### Screening crystals that contain phosphorus for a particular volume per atom

One at a time, 12 crystals that contain phosphorus are examined with PBEsol in VASP 6.6.1 to find a crystal whose volume per atom comes to 26.4 Å³, within 0.5 Å³. For each candidate, the mean atomic mass is available in advance, as shown here.

```
candidate   structure  mean atomic mass (u)
V3Ga3P8           P-6                 43.56
Ru2SiP         Pmc2_1                 65.30
B6P              R-3m                 13.69
Al3In5P8         C2/m                 56.43
ZrCoP2         P4/nmm                 53.03
Zr4Al2SbP          Pm                 71.45
FeMoSbP          P3m1                 76.13
Ga4In2As5P         Cm                 76.18
Ga5Sb4P           I-4                 86.66
Nb3P            I-42m                 77.42
In3AsP2        Pmn2_1                 80.22
WP2            Cmc2_1                 81.93
```

In crystals that contain phosphorus, as earlier calculations show, a higher mean atomic mass mostly coincides with a larger volume per atom. The search takes this tendency as its guide.

1. Calculated first, FeMoSbP has a volume per atom of 15.2 Å³.
2. Too low, then. Moving to a higher mean atomic mass leads to Ga5Sb4P (86.66 u), for which the calculation returns 26.6 Å³.

The result identifies this crystal as the one sought, which concludes the search.